This search looks for the share of In replaced by Al that gives InN (zinc blende) a lattice parameter a of 4.92 Å, to within 0.03 Å. Each run is a PBEsol calculation in the unnamed plane-wave code. The possible settings are 0, 25, 50, 75 and 100 %. Values between them were not calculated.

The first run, at 50 %, gives 4.67 Å. The value is too low. With only one run, the direction is unclear. A run at 75 % gives 4.53 Å. By a linear estimate, the target lies at about 5 %. The run is made at 0 %, the nearest possible setting. It yields 4.99 Å. The target lies between the results at 0 % and 50 %. The next run is at 25 %, between the two. It gives 4.83 Å. No available setting met the tolerance. The target of 4.92 Å lies between the results for 0 % and 25 %, but neither is close enough. The closer result came from 0 %, with 4.99 Å. A straight line between the two results reaches 4.92 Å at about 11 %.